We seek the isotropic strain at which WC (P-6m2) has a shortest interatomic distance of 2.233 Å, within 0.003 Å. The calculations use r2SCAN in the unnamed code. We can run the calculation at 0, +0.5, +1, +1.5, +2, +2.5 and +3 %, and at no other setting.

The search begins at 0 %. This gives 2.199 Å. The value so far is too low. We know that stretching the lattice lengthens the bonds. The next setting is therefore +0.5 %. It gives 2.210 Å. From the last two runs, a straight line gives about +1.55 %. We take +1.5 %, the nearest setting. It returns 2.232 Å. That lies within the tolerance. The search took three runs.